# Which thickness of a film with (11-20) faces gives ZnCdO2 (P3m1) the electron affinity we want

For ZnCdO2 (P3m1), I searched for the thickness of a film with (11-20) faces that gives an electron affinity of 5.232 eV, within 0.010 eV. The runs used PBEsol in VASP. At the moment the only settings I can compute are 6.7, 10.1, 13.5 and 16.8 Å.

I started at 6.7 Å. That gives 4.946 eV. Since the first run already used a setting at the end of the range, there was nowhere to go but back. Its value had been too low. I moved to 13.5 Å. That run gives 5.187 eV. That step went the right way but not far enough. So I went further, to 16.8 Å. It gives 5.238 eV. That is within the tolerance, so the search stops here.

This table gives each run in the order I made it.

```
thickness (Å)  electron affinity (eV)
6.7                             4.946
13.5                            5.187
16.8                            5.238
```